We look among 9 crystals of space group C2/m that contain oxygen for one whose mean nearest-neighbour distance is 2.4256 Å, to within 0.0100 Å. Each candidate is calculated separately with r2SCAN in VASP 6.6.1. The table lists the known mean atomic mass of each candidate.

| candidate | mean atomic mass (u) |
|---|---|
| Li2VMoO4 | 28 |
| Bi4AsIO4 | 110 |
| Ba2LaNbO6 | 60 |
| V2Cd2O7 | 40 |
| Hf2SiGeO8 | 49 |
| Na3Ti2CoO6 | 27 |
| Ti4Pb2Cl2O9 | 48 |
| HfSiSn2O8 | 48 |
| Ba4NbInO8 | 63 |

The choice is guided by earlier results for crystals of space group C2/m that contain oxygen, in which a higher mean atomic mass mostly meant a larger mean nearest-neighbour distance. Li2VMoO4 first. Its mean nearest-neighbour distance is 2.0295 Å. Since that is too low, we pick a crystal with a higher mean atomic mass, namely Ba2LaNbO6 at 60 u. It gives 2.1806 Å. Too low, so we go to a higher mean atomic mass: Bi4AsIO4 (110 u), which gives 2.4293 Å. This is the crystal that was sought, with a value matching 2.4256 Å.